**The minimum direct gap of K3As (Fm-3m) as a function of biaxial strain in the (110) plane: work so far**

The question for K3As (Fm-3m) is at which biaxial strain in the (110) plane its minimum direct gap reaches 0.672 eV, within 0.010 eV. We answer it with PBEsol calculations in Quantum ESPRESSO. We can run the calculation at -1, 0, +1 and +2 %, but not at settings between these values.

The search begins at +1 %, with a result of 0.601 eV. The result falls short of the target, but one run alone cannot show which way to move. We therefore ran +2 %, which gives 0.528 eV. The last two runs define a straight line that crosses the target at about 0.0 %. At 0 %, the closest setting we can use, the result is 0.677 eV. This lies close enough to the target value of 0.672 eV, so no further runs are needed.